### Volume per atom of ScN (rock salt) as a function of strain along [110] under uniaxial stress

Calculations with PBEsol in ABINIT are used to find the strain along [110] under uniaxial stress at which ScN (rock salt) attains a volume per atom of 10.963 Å³, to within 0.010 Å³. Calculations are available only at the settings -3.6, -2.4, -1.2 and 0 %.

Starting at −3.6 %, the calculation returns 10.883 Å³.

It is known that stretching a crystal usually gives it more volume. As the result so far is too low, the search moves to −1.2 %, where the value is 11.049 Å³.

A straight line through the last two runs reaches the target at about −2.4 %. The nearest available setting is −2.4 %, which gives 10.966 Å³.

The target of 10.963 Å³ is thereby met within the tolerance, and the search ends after three runs.